Screening crystals that contain scandium for a target volume per atom

Target: a volume per atom of 28.01 Å³, within 0.70 Å³, among 9 crystals that contain scandium. Candidates are run one by one with LDA in SIESTA 5.4.2.

Known mean atomic masses of the candidates:

```
candidate,mean atomic mass (u)
SrSc2B2O7 (R32),25.9
ScVGa2 (Pmmm),58.8
Sc2Sb2Te3 (R-3m),102.3
LiScCo4Se8 (F-43m),65.7
Sc2HgTe2Se2 (R3m),100.5
YScN2 (R-3m),40.5
ScGaN2 (P4/mmm),35.7
Sc2CN (R-3m),29.0
Sc4InN5 (Immm),36.5
```

Among crystals that contain scandium, a higher mean atomic mass has mostly gone with a larger volume per atom in earlier results, and the choice follows this.

The first candidate is LiScCo4Se8. Its volume per atom comes out at 18.43 Å³.

Too low. Next comes Sc2Sb2Te3, with a higher mean atomic mass of 102.3 u, giving 28.04 Å³.

Target met: Sc2Sb2Te3 gives 28.04 Å³, after two runs.